PBEsol calculations in VASP 6.6.1 locate the biaxial strain in the (001) plane that gives YClO (P4/nmm) a maximum zone-centre phonon frequency without LO shift of 503.0 cm⁻¹, within 3.0 cm⁻¹. The available runs cover -1.5, 0, +1.5 and +3 % and no settings in between.

The search begins at 0 %, which gives 520.7 cm⁻¹.

That lies above the target. One run cannot show which way to move, so the next run goes to +3 % and gives 483.9 cm⁻¹.

A straight line through the last two runs reaches the target at about +1.4 %. The nearest available setting is +1.5 %, which gives 501.5 cm⁻¹.

This is close enough to 503.0 cm⁻¹ to meet the tolerance, so no further runs follow.

The following table collects all runs from this study in the order they were carried out.

```
strain (%),"max. phonon at Γ, no LO shift (cm⁻¹)"
0,520.7
3,483.9
1.5,501.5
```